**Search over biaxial strain in the (001) plane for a target volume per atom of Ti2Ta2Nb2C3 (C2/m)**

This search looks for the biaxial strain in the (001) plane that gives Ti2Ta2Nb2C3 (C2/m) a volume per atom of 13.825 Å³, within 0.020 Å³. All runs use r2SCAN in VASP. The choice is limited to -0.75, 0, +0.75 and +1.5 %. Runs at other settings are not possible.

At 0 %, the first calculation gives 13.696 Å³.
The value so far is too low. It is known that stretching a crystal usually gives it more volume. So the next setting is +1.5 %. It gives 13.954 Å³.
By a straight line through the last two results, the target lies near +0.75 %. +0.75 % is the closest setting available. It yields 13.823 Å³.
This is close enough. The search is complete after three runs.